Which of 8 crystals of space group F-43m that contain fluorine has an elastic constant C12 of 18.61 GPa, within a tolerance of 2.00 GPa? To answer this, the elastic constant C12 is computed for each candidate in turn with PBE in VASP. For each candidate the formation energy is known from prior calculations, as set out below.

| candidate | formation energy (eV/atom) |
|---|---|
| KAgGeF6 | -2.2658 |
| Sc2ZnN2F2 | -1.8455 |
| NaTiTlF6 | -2.9917 |
| KAgSiF6 | -2.6472 |
| KAgSnF6 | -2.2687 |
| Li4FeF7 | -2.7049 |
| KNaGeF6 | -2.7076 |
| MgSc4ZnN4F4 | -2.0915 |

Among crystals of space group F-43m that contain fluorine, previous calculations indicate that a higher formation energy generally accompanies a higher elastic constant C12. The search is directed accordingly.

The first candidate is MgSc4ZnN4F4, and its elastic constant C12 comes out at 77.82 GPa.

Because this value is above the target, the next calculation concerns NaTiTlF6, whose formation energy is lower, at -2.9917 eV/atom. It returns 20.31 GPa.

The value lies within the tolerance of the target, and the crystal sought has been identified after two runs.